Target: a volume per atom of 11.16 Å³ ± 0.01 Å³ for Nb2CN (P4/mmm). Setting varied: strain along [100] under uniaxial stress. Method: PBE in CP2K 2026.2. Runs are available only at 0, +1.5, +3 and +4.5 %.

At +1.5 %, the starting point, the result is 11.09 Å³.

The result so far is too low. Since stretching a crystal usually gives it more volume, the next run uses +3 %, which gives 11.16 Å³.

The result matches the target of 11.16 Å³ within the tolerance, so the search stops after two runs.